We look for the strain along [001] under uniaxial stress at which NaHO (P2_1/m) has a band gap of 2.554 eV, within 0.005 eV, and run LDA calculations in SIESTA 5.4.2 to find it. The crystal structures come from an earlier relaxation with PBE. A run is possible at -1.6, -0.8, 0, +0.8 and +1.6 %, and at no setting in between or beyond.

The search begins at 0 %, which gives 2.598 eV. That is too high, and one run does not show which way to go, so a second run follows at −0.8 %. It gives 2.631 eV. A straight line through the two latest runs hits the target at roughly +1.07 %. At +0.8 %, the nearest available setting, the result is 2.579 eV. Drawing a straight line through the last two results, we expect the target at about +1.57 %. The run at +1.6 %, the nearest option, yields 2.554 eV. This lies within the tolerance, so the search stops.

All runs mentioned above appear in the table below, from first to last.

| strain (%) | band gap (eV) |
|---|---|
| 0 | 2.598 |
| −0.8 | 2.631 |
| 0.8 | 2.579 |
| 1.6 | 2.554 |